To find the shear strain ε_xy that brings the energy above the undeformed crystal of Al (fcc) to 2.8 meV/atom (within 0.1 meV/atom), I ran a series of PBEsol calculations with the unnamed plane-wave code. Only the following settings are available for the runs: +0.29, +0.57, +0.86, +1.14, +1.43, +1.71 and +2 %.

I started at +1.14 %, which gives 0.8 meV/atom. The value so far is too low. Since the energy rises as the crystal is deformed further, the next setting to try is +1.71 %, and that gives 2.0 meV/atom. The direction was right, but the change was too small. Going further, to +2 %, gives 2.8 meV/atom. The result is within the tolerance around the target, which ends the search after three runs.